## Which of the crystals of space group P3_121 reaches the wanted formation energy

The aim is to find, among 8 crystals of space group P3_121, a crystal whose formation energy is −2.405 eV/atom to within 0.100 eV/atom. The formation energy was computed with PBEsol in GPAW 26.7.0, one candidate at a time. The table below gives the mean nearest-neighbour distance for each candidate, as obtained in earlier calculations.

```
candidate  mean nearest-neighbour distance (Å)
HgTe                                      2.74
TiO2                                      1.81
B2O3                                      1.37
CdTe                                      2.83
SiO2                                      1.63
GeO2                                      1.77
CO2                                       1.39
SnO2                                      1.95
```

Earlier results for crystals of space group P3_121 show that those with a larger mean nearest-neighbour distance mostly have a higher formation energy. We use this to guide the choice of candidates.

We started with CdTe, which gives −0.297 eV/atom. The value lies above the target. A crystal with a smaller mean nearest-neighbour distance is therefore next: GeO2, whose mean nearest-neighbour distance is 1.77 Å. It gives −1.629 eV/atom. This is above the target, so we turned to B2O3, whose mean nearest-neighbour distance of 1.37 Å is smaller. Its result is −2.421 eV/atom. That matches the target of −2.405 eV/atom, so this is the crystal sought, found after three runs.